Runs with SCAN in VASP 6.6.1 search for the thickness of a film with (001) faces that brings the band gap of RbBr (rock salt) to 4.978 eV, within 0.005 eV. All crystals were relaxed with PBEsol first. The available settings are 6.8, 10.2, 13.6 and 17 Å, and nothing in between can be run.

A first calculation at 6.8 Å returns 5.041 eV.
Already at an end of the range, the first run gave a value that is too high. That leaves settings on one side only. Next is 13.6 Å, which gives 4.954 eV.
The target lies between the results at 6.8 Å and 13.6 Å. So 10.2 Å, between them, comes next. It gives 4.979 eV.
Close enough to 4.978 eV. The search stops after three runs.